## Finding a set minimum direct gap among crystals of space group P2_1/m

The question is which of 10 crystals of space group P2_1/m reaches a minimum direct gap of 3.874 eV, within 0.100 eV. Each candidate is calculated in turn, with rVV10 in the unnamed code.

The candidates, with their known mean atomic mass:

```
candidate	mean atomic mass (u)
WMoTeS3	84
GeH9C3I	17
WMoO6	47
ZrS3	47
SnH9C3Br	17
MoO3	36
PbSeO3	67
V2O5	26
ZnSnO2	54
ZnGeO2	43
```

Earlier results for crystals of space group P2_1/m show a trend. Those with a higher mean atomic mass mostly have a smaller minimum direct gap. This guides the choice of candidates. PbSeO3 is calculated first. The minimum direct gap is 2.732 eV. The result is too low. Next is a crystal with a lower mean atomic mass: WMoO6, with 47 u. It gives 2.224 eV. WMoO6 moved the value away from the target, against the rule of thumb. The mean atomic mass alone does not decide the result. The search continues. As the last result is too low, we move to GeH9C3I, whose mean atomic mass is lower at 17 u, and obtain 3.864 eV. It matches 3.874 eV within the tolerance. The search ends with this crystal.